Finding the biaxial strain in the (001) plane that gives LaAlO3 (cubic perovskite) a chosen mean nearest-neighbour distance

For LaAlO3 (cubic perovskite), the mean nearest-neighbour distance depends on the biaxial strain in the (001) plane. The search seeks a mean nearest-neighbour distance of 2.049 Å, within 0.001 Å. The calculations use VASP 6.6.1 with r2SCAN+D4. Calculations are available only at -0.8, 0, +0.8 and +1.6 %.

At 0 %, the first result is 2.044 Å. So far the value was too low. The search moved to +1.6 % because stretching a crystal usually moves its atoms apart. This run gave 2.048 Å. This is within the tolerance, and the search ended.